The target is a density of 5.702 g/cm³, within 0.100 g/cm³, among 12 crystals of space group F-43m that contain sulfur. Calculations with MACE-MPA-0 in MACE 0.3.16 were done for one candidate at a time.

For each candidate, the known mean atomic mass is shown in the table below.

| candidate | mean atomic mass (u) |
|---|---|
| InMo4S8 | 58 |
| Rb8GeSnS8 | 63 |
| Zn8SeS6O | 51 |
| Co4NiCuS8 | 44 |
| BaSO4 | 39 |
| ReTeS | 115 |
| CaSO4 | 23 |
| MgSc4ZnS8 | 38 |
| LiLu4AlS8 | 71 |
| SnTeS | 93 |
| Be4TeS7 | 32 |
| BaSiSO6 | 33 |

For crystals of space group F-43m that contain sulfur, earlier results suggest that a higher mean atomic mass usually goes with a higher density. This trend helped to decide which candidate to try next.

The search started with BaSiSO6, giving a density of 4.876 g/cm³. As this is too low, a crystal with a higher mean atomic mass was needed, and Co4NiCuS8, at 44 u, gives 4.883 g/cm³. Since the result is too low, I moved to InMo4S8, whose mean atomic mass is higher at 58 u, and this gives 5.086 g/cm³. The last two results give a linear estimate of about 100 u for the mean atomic mass. Among those left, SnTeS comes nearest at 93 u, and its result is 5.243 g/cm³. The result falls short of the target, so ReTeS was chosen for its higher mean atomic mass (115 u). It gives 8.749 g/cm³. The search therefore ended without a match. On the basis of the results so far and the rule guiding the search, the crystal being sought should have a mean atomic mass between 93 u and 115 u, yet none of the untried candidates falls within that range. The closest result was that of SnTeS, at 5.243 g/cm³.